Finding the pressure at which GeSb2Te2Se2 (R-3m) reached a chosen volume per atom

For GeSb2Te2Se2 (R-3m), we looked for the pressure at which the volume per atom was 25.2 Å³, give or take 0.1 Å³. We ran PBEsol in VASP at one setting after another. We could only run calculations at 0, 1, 2, 3 and 4 GPa, so we limited the search to these settings.

The first run, at 1 GPa, gave 25.6 Å³. At this point the value was too high. We knew that pressure lowers the volume per atom, so we chose 3 GPa as the next setting, on the side that this pointed to. It gave 24.9 Å³.

A straight line through the last two runs reached the target at about 2.1 GPa. The nearest setting available was 2 GPa, which gave 25.2 Å³. That result fell within the tolerance of the target, and we ended the search after three runs.